Among 12 crystals that contain iron, I searched for one with a net spin moment per atom of 1.01 μB, within 0.06 μB. The calculations used PBE in VASP 6.6.1, one candidate per run.

Here is the mean nearest-neighbour distance of each candidate, taken from earlier calculations.

| candidate | structure | mean nearest-neighbour distance (Å) |
|---|---|---|
| FeCo2Ni | I4/mmm | 2.497 |
| FeCo3B4 | Pm | 1.961 |
| FeNi3 | Pmmm | 2.488 |
| Fe2Co3Ni3 | Pmmm | 2.486 |
| FeCu2 | fluorite | 2.423 |
| SrFeSe2N | P4/mmm | 2.375 |
| MnFeCoNi | Amm2 | 2.467 |
| Fe3Co3S8 | R-3m | 2.163 |
| Fe3NiN | Pm-3m | 2.044 |
| SrMnFeBiO6 | R3 | 2.047 |
| LuAlFeO4 | R3m | 1.955 |
| FeCo2SnC | P4/mmm | 2.082 |

Among crystals that contain iron, a larger mean nearest-neighbour distance mostly goes with a larger net spin moment per atom. That is what earlier results show. It guided my choice here.

I started with FeNi3, which gives 1.14 μB.

The result is above the target. I moved to a crystal with a smaller mean nearest-neighbour distance, FeCu2 with 2.423 Å. It comes out at 0.97 μB.

This is the one. The search among the crystals stops here.